**Which of the sheets that contain selenium reaches a chosen minimum direct gap**

Among 12 sheets that contain selenium, we seek a minimum direct gap of 1.11 eV, allowing a deviation of 0.03 eV. Calculations with rev-vdW-DF2 in Quantum ESPRESSO proceed one candidate at a time.

Previous calculations provide the mean nearest-neighbour distance of all candidates, and the following table summarizes them.

```
candidate                       form  mean nearest-neighbour distance (Å)
Mo4Se5S3                    2 layers                                2.460
ZrSe2                       3 layers                                2.695
As2Se3                  single layer                                2.532
ZrSeS                       3 layers                                2.608
GaSe                    single layer                                2.466
ZrSn2Se6                single layer                                2.714
In2SeS     parallel, S over a hollow                                2.605
MoSe2                       2 layers                                2.536
Mo3TeSe5                    2 layers                                2.556
HgGeSe2                 single layer                                2.622
InSe                        2 layers                                2.686
PtSe2                   single layer                                2.521
```

The choice of the next candidate follows a trend seen in earlier results for sheets that contain selenium: a larger mean nearest-neighbour distance mostly comes with a smaller minimum direct gap.

A first calculation, for ZrSn2Se6, returns 0.67 eV.

Too low a value calls for a smaller mean nearest-neighbour distance. With 2.622 Å, HgGeSe2 fits, and its calculation yields 0.22 eV.

Against the rule of thumb, the result for HgGeSe2 moves away from the target. The mean nearest-neighbour distance is thus only part of the picture, and we go on. Since the result falls short of the target, the next candidate has a smaller mean nearest-neighbour distance. We take Mo4Se5S3 (2.460 Å) and find 1.45 eV.

From a linear estimate through the last two points, the target requires a mean nearest-neighbour distance near 2.505 Å. The nearest remaining candidate is PtSe2, at 2.521 Å, which gives 1.50 eV.

The result for PtSe2 moves away from the target, against the rule of thumb, so the mean nearest-neighbour distance is not all that counts. We continue the search. Since the result exceeds the target, the next candidate has a larger mean nearest-neighbour distance. We take In2SeS (2.605 Å) and find 1.09 eV.

Here the result agrees with the target of 1.11 eV, which identifies this crystal as the one sought.